Among 10 crystals of four elements, the workflow searches for one with a Young's modulus of 226.4 GPa within 7.0 GPa. The Young's modulus is obtained from MACE-MPA-0+D3(BJ) calculations in MACE, one candidate at a time.

The table below lists the formation energy of each candidate, taken from earlier calculations.

```
candidate	formation energy (eV/atom)
Y2Sc3GaN6 (Cm)	-1.634
ScGa2InO6 (Cm)	-2.339
ScAl2InS6 (Cm)	-1.211
Bi2Sb2Te5Se (R3m)	-0.234
SbAsTeSe2 (R3m)	-0.143
SrCaZr2O6 (Cmmm)	-3.440
ZrGe2SnO6 (R3m)	-2.057
ZrPtSe2S2 (Pm)	-0.876
BaCaZr2O6 (Fm-3m)	-3.377
MgZnCd2O4 (P3m1)	-1.633
```

Previous results for crystals of four elements point to a common trend, in which candidates with a higher formation energy mostly have a lower Young's modulus. This trend is used to pick the next candidate.

The search begins with MgZnCd2O4, which gives 64.3 GPa.

Since the value is too low, a candidate with a lower formation energy is chosen next. This is SrCaZr2O6, whose formation energy is -3.440 eV/atom, and its result is 223.0 GPa.

With this result inside the tolerance, the crystal is identified, and the workflow stops after two runs.